# Selection among crystals of four elements of a crystal with a prescribed band gap

The aim is to identify, among 13 crystals of four elements, one with a band gap of 5.1 eV within 0.2 eV. The candidates are calculated one after the other with HSE06 in VASP. The crystal structures had been relaxed beforehand with PBEsol. Values of the mean atomic mass, known beforehand for every candidate, are collected in the following table.

| candidate | mean atomic mass (u) |
|---|---|
| Cs2CuBiF6 (Fm-3m) | 65 |
| SiAsPO7 (P2_1) | 25 |
| Li2AlInSe4 (I-4) | 59 |
| Hf2SiSnO8 (Pm) | 53 |
| Ge3Sb2Te3Se3 (C2/m) | 98 |
| ZrTiPb2O6 (Cm) | 65 |
| K4ZnCd3O6 (P1) | 47 |
| Sc2BiBrO4 (P4/mmm) | 55 |
| Y6GaInC2 (Fm-3m) | 74 |
| Si2Ge4SnPb (P3m1) | 84 |
| MnTl4SnF12 (R-3m) | 68 |
| K2LuCuI6 (Fm-3m) | 108 |
| TlCdSbS (R3m) | 118 |

Among crystals of four elements, earlier results indicate that the band gap is mostly smaller where the mean atomic mass is higher. The candidates are selected with this in mind.

1. A value of 3.2 eV results for Li2AlInSe4, the first candidate.
2. To raise the result, a crystal with a lower mean atomic mass is required, and SiAsPO7, with 25 u, is selected. It gives 5.2 eV.

This crystal is therefore the one that was sought, and the search ends.